## Biaxial strain in the (0001) plane as a means of setting the band gap of Zn2GeSnO6 (R3)

We seek the biaxial strain in the (0001) plane at which the band gap of Zn2GeSnO6 (R3) equals 1.312 eV to within 0.001 eV. The calculations use PBE as implemented in Quantum ESPRESSO 7.5. Runs are limited to -4.5, -3, -1.5 and 0 %, and no intermediate settings are available.

The initial calculation at 0 % yields 1.188 eV. A value that is too low at the outermost setting leaves only one direction for the search. The next run therefore used -1.5 %, and the value obtained was 1.268 eV. The last two results define a straight line that meets the target at about -2.3 %. At -3 %, the nearest setting available, the value is 1.312 eV. With this, the target of 1.312 eV is met within the tolerance, and the search stops here.